Setting the volume per atom of PbS (rock salt) by strain along [110] under uniaxial stress

At what strain along [110] under uniaxial stress does the volume per atom of PbS (rock salt) come to 26.360 Å³, to within 0.020 Å³? I looked for it with r2SCAN+rVV10, run in the unnamed code. The settings available to me are -1.5, 0, +1.5 and +3 %, and nothing in between.

Starting at 0 %, I got 26.218 Å³. The current value is too low. The relevant fact here is that stretching a crystal usually gives it more volume. Following it, the next setting is +3 %. That run gives 26.484 Å³. A straight line through the last two runs reaches the target at about +1.6 %. The nearest available setting is +1.5 %, which gives 26.354 Å³. That is within the tolerance, so the search stops here.